Among 15 crystals of three elements, one with a refractive index of 2.886 within 0.040 is searched for. Each candidate is calculated in turn with PBEsol using VASP 6.6.1. The table below lists the band gap of every candidate, as obtained in earlier calculations.

```
candidate,structure,band gap (eV)
TiSiO4,I4_1md,1.5
MgBe3O4,Pm,5.4
AlInS3,R3c,1.6
CsAg2I3,Cmcm,2.2
Mg3CdF8,Pm-3m,4.6
K8Se3S,Pm-3m,2.1
ScNO4,I4_1/amd,3.3
Hf3SiO8,P-4m2,1.9
CaMg3F8,Pm-3m,6.2
CsLaS2,R-3m,2.3
Rb4IF3,Pm-3m,4.3
LuTaO4,Cmmm,2.6
Na3BrCl2,I4/mmm,4.6
SrHfO3,cubic perovskite,3.7
RbClO4,P4_2/nmc,5.6
```

For crystals of three elements, earlier calculations indicate that the refractive index is mostly lower where the band gap is larger. Candidates are selected with this in mind.

For K8Se3S, the first candidate, the refractive index comes out as 1.821.

This is too low, so a crystal with a smaller band gap is taken next: AlInS3, with 1.6 eV. It gives 2.883.

This matches 2.886 within the tolerance, so the search is concluded with this crystal.